## Determination of the strain along [010] under uniaxial stress at which SiGe5N8 (Pm) attains a specified band gap

At which strain along [010] under uniaxial stress does the band gap of SiGe5N8 (Pm) come to 2.274 eV, to within 0.009 eV? This is answered here by PBE calculations using GPAW. Only the settings 0, +0.75, +1.5 and +2.25 % can be used for runs.

The initial run is carried out at 0 % and gives 2.302 eV.

At the outermost setting used in the first run, the value came out too high, which leaves only the settings on one side. Of these, +0.75 % is taken next and gives 2.258 eV. Between the neighbouring settings 0 % and +0.75 % no further setting is available, and the target of 2.274 eV falls between their results. Neither result is within the tolerance. The best approximation is 2.258 eV, obtained at +0.75 %. By interpolation along a straight line, the target would be reached at about +0.48 %.